### Which biaxial strain in the (001) plane gives Fe2CoPd (Cmmm) the wanted volume per atom

The target was a volume per atom of 12.17 Å³ for Fe2CoPd (Cmmm), within 0.01 Å³, reached by varying the biaxial strain in the (001) plane. The calculations used PBEsol in VASP. Runs were possible only at 0, +0.5, +1 and +1.5 %.

At 0 %, the first run gave 12.11 Å³.

The last value came out too low. As stretching a crystal usually gives it more volume, the appropriate side was clear, and +0.5 % produced 12.17 Å³.

As this lay within the tolerance, the search stopped here, having used two runs.